The lattice parameter a of InSb (zinc blende) should reach 6.5554 Å, within 0.0200 Å. The share of In replaced by Al needed for this is found by r2SCAN calculations in VASP. Results can be obtained for 0, 25, 50, 75 and 100 %, but not for intermediate or other settings.

At 50 %, the first run yields 6.3638 Å.

This lies below the target. To find the direction, a second run is made at 0 %, which gives 6.5591 Å.

The result is within tolerance, which ends the search after two runs.

An interpolation between runs gives about 0.9 % for exactly 6.5554 Å.